Using PBE in Quantum ESPRESSO, we calculate the mean nearest-neighbour distance of 17 crystals of space group P-6m2 that contain silver one by one until one reaches 2.7665 Å within 0.0400 Å. The mean atomic mass of each candidate is already known:

\begin{tabular}{lr}
\hline
candidate & mean atomic mass (u) \\
\hline
Cu2AgSn & 88.42 \\
ScAlAg2O4 & 43.96 \\
Cu6AgPt & 85.53 \\
Sr2Ag2BiAs & 112.48 \\
NbAg2AuO4 & 71.20 \\
Cu2AgSb & 89.18 \\
TiCo2Ag & 68.40 \\
CoAg3 & 95.64 \\
AlInAg2O4 & 52.69 \\
LaCuAg & 103.44 \\
In2NiCu2Ag & 87.22 \\
Sr2AgAuBi2 & 149.67 \\
AlGaAg2O4 & 47.06 \\
Mg2In3Ag3 & 89.58 \\
LaAgO2 & 69.69 \\
In3Cd2Ag3 & 111.61 \\
InAgAu3Bi & 170.43 \\
\hline
\end{tabular}

In earlier results for crystals of space group P-6m2 that contain silver, the mean nearest-neighbour distance is mostly larger where the mean atomic mass is higher. This is used to pick candidates.

The first calculation, for Cu2AgSn, gives 2.5631 Å.

This is too low, so next is a crystal with a higher mean atomic mass: In3Cd2Ag3, with 111.61 u. It gives 2.9976 Å.

The last two results, joined by a straight line, point to a mean atomic mass near 99.28 u. Among those left, CoAg3 at 95.64 u is closest, and it gives 2.7662 Å.

This is the crystal that was looked for, and the search ends.